Target: a substitution energy of 1.6 eV, tolerance 0.1 eV, among 12 point defects in crystals that contain aluminium. The calculations use SevenNet-l3i5 in SevenNet and treat one candidate at a time.

The distance to the site's neighbours of each candidate is known from earlier calculations and appears below.

| candidate | crystal structure | defect | mean distance to neighbours (Å) |
|---|---|---|---|
| ScAlInN3 | P3m1 | Pb-doped, cell of 36 atoms | 2.2224 |
| AlN | P6_3/mmc | C-doped, cell of 48 atoms | 1.9563 |
| AlBO3 | R-3c | Si-doped, cell of 40 atoms | 1.6662 |
| Al2CuIr | P6_3mc | Au-doped, cell of 32 atoms | 2.7214 |
| AlRe2 | I4/mmm | Ti-doped, cell of 27 atoms | 2.8538 |
| AlInSbP | Cm | Si-doped, cell of 24 atoms | 2.4447 |
| Al4Ga2As5P | P3m1 | Si-doped, cell of 36 atoms | 2.4705 |
| LuAl2GaO6 | R3 | Cd-doped, cell of 40 atoms | 2.2991 |
| NbAl6W | Cmmm | Sn-doped, cell of 32 atoms | 2.8739 |
| TaAl4Ir5 | P4/mmm | Nb-doped, cell of 40 atoms | 2.8653 |
| AlInSbAs | R3m | Ge-doped, cell of 28 atoms | 2.6721 |
| Al6CoNi | P-6m2 | Pt-doped, cell of 32 atoms | 2.6732 |

For point defects in crystals that contain aluminium, earlier results link a larger distance to the site's neighbours to a lower substitution energy in most cases. The search uses this to pick candidates.

1. The first candidate is Ti-doped AlRe2, with a substitution energy of -0.7 eV.
2. The result stays under the target. The next candidate, Pb-doped ScAlInN3, has a smaller distance to the site's neighbours (2.2224 Å) and gives 1.6 eV.

This crystal is the one the search looks for, and the search ends after two runs.